At which strain along [010] under uniaxial stress does the volume per atom of ZnSnO3 (C2/m) come to 12.170 Å³, within 0.010 Å³? We answer this with rigid-ion Morse runs in LAMMPS 22 Jul 2025. We can run the calculations only at -2, -1, 0, +1 and +2 %.

The run at 0 % gives 12.122 Å³.

So far the value is too low, and stretching a crystal usually gives it more volume. This points to +1 % as the next setting. It gives 12.169 Å³.

That is within the tolerance. The search takes two runs in total.